**Selecting from crystals that contain aluminium by mean nearest-neighbour distance**

The aim is to find, among 11 crystals that contain aluminium, a crystal whose mean nearest-neighbour distance is within 0.03 Å of 2.67 Å. Each candidate is calculated in turn with vdW-DF-C09 in SIESTA.

Known values of mean atomic mass for the candidates are given below.

| candidate | mean atomic mass (u) |
|---|---|
| Al2PN (Amm2) | 25 |
| AlAuTeSe (Pmm2) | 108 |
| AlGaIn2Te4 (P3m1) | 105 |
| Al3Ga3P2N4 (Cm) | 34 |
| AlGa3SbN3 (P3m1) | 50 |
| Nb3AlNiMo3 (Pmm2) | 82 |
| BaZrAl4Si2Ge2 (P2/m) | 54 |
| Al5As2P3 (R3m) | 38 |
| Al2O3 (R-3c) | 20 |
| Nb3AlPtMo3 (Pmm2) | 99 |
| LaAl2Ge2 (P-3m1) | 68 |

Since earlier results for crystals that contain aluminium show that a higher mean atomic mass mostly goes with a larger mean nearest-neighbour distance, the choice follows this trend. For the first candidate, AlGa3SbN3, the mean nearest-neighbour distance is 2.04 Å. This is too low, so a crystal with a higher mean atomic mass follows: AlAuTeSe (108 u), which gives 2.68 Å. This result is within tolerance of the target, so this is the crystal sought.